### Search for a given minimum direct gap among crystals of four elements

The search looked for a minimum direct gap of 2.2 eV, within 0.1 eV, among 9 crystals of four elements. Each candidate was calculated in turn in GPAW 26.7.0 at the HSE06@PBE level. The calculations used structures previously relaxed with PBEsol.

The following table gives the known mean atomic mass of each candidate.

| candidate | structure | mean atomic mass (u) |
|---|---|---|
| Cs2BrClO6 | Cm | 47.7 |
| Ca2ZrSnO6 | Pmm2 | 38.6 |
| NaYSO | P3m1 | 40.0 |
| BaSn2PbO6 | P4/mmm | 67.8 |
| BaZrGe2O7 | Imma | 44.2 |
| MgGePN | P3m1 | 35.5 |
| Mg4ZnCdO6 | P-3m1 | 30.9 |
| K2Ge2I3Br3 | Cm | 84.4 |
| HfZn2GeO6 | R3 | 47.8 |

The search was guided by a trend seen earlier for crystals of four elements: where the mean atomic mass was higher, the minimum direct gap was mostly smaller.

The calculation for Cs2BrClO6, the starting candidate, gave 5.6 eV.

The value lay above the target, so K2Ge2I3Br3, with a higher mean atomic mass (84.4 u), followed. It gave 0.9 eV.

From the last two results, a straight line gave a mean atomic mass of about 74.2 u for the target. BaSn2PbO6, at 67.8 u, was the nearest remaining crystal and gave 3.6 eV.

The search stopped at this point. Its guiding rule, applied to the results obtained so far, pointed to a mean atomic mass between 67.8 u and 84.4 u. No untried candidate had a mean atomic mass in that interval. The nearest value found was 0.9 eV, for K2Ge2I3Br3.